We want the volume per atom of Zn3CdO4 (Cm) to be 13.551 Å³, within 0.005 Å³. The question is which strain along [100] under uniaxial stress gives this. Calculations with PBE in VASP answer it. A calculation is possible at -1, 0, +1 and +2 %, but at no other setting.

The first setting is 0 %. The value there is 13.485 Å³.

The value so far is too low. We know that stretching a crystal usually gives it more volume. So the next setting is +2 %, on the side this points to. It gives 13.551 Å³.

This meets the target of 13.551 Å³ within the tolerance. The search took two runs.